Which of the crystals that contain strontium has the wanted elastic constant C12

Question: which of 11 crystals that contain strontium has an elastic constant C12 of 28.0 GPa, within 3.0 GPa? The elastic constant C12 is calculated with PET-MAD-S 1.6 in UPET, one candidate at a time.

From earlier calculations, the candidates have the following values of mean nearest-neighbour distance.

| candidate | structure | mean nearest-neighbour distance (Å) |
|---|---|---|
| SrLaCd4 | F-43m | 3.2029 |
| Sr6GeSN2 | P4/mmm | 2.7362 |
| SrRuN2 | P4/nmm | 2.0836 |
| SrHfCl2 | P-3m1 | 2.8197 |
| SrPbF4 | R-3m | 2.5215 |
| SrGeO3 | cubic perovskite | 2.0609 |
| Sr2LuVO6 | P4/mmm | 2.1132 |
| SrSn2 | P4_332 | 3.0625 |
| SrZrZn6Ge3 | P-6 | 2.5783 |
| Sr2NF | R-3m | 2.6218 |
| SrLi4Se2Cl2 | P4/mmm | 2.5872 |

For crystals that contain strontium, earlier results indicate that the elastic constant C12 is mostly lower where the mean nearest-neighbour distance is larger. The search uses this to decide which candidate to try.

The search starts with SrRuN2. The result is 226.0 GPa. That is too high. So the next candidate has a larger mean nearest-neighbour distance: SrLaCd4, with 3.2029 Å. It gives 27.6 GPa. This crystal meets the target. Done.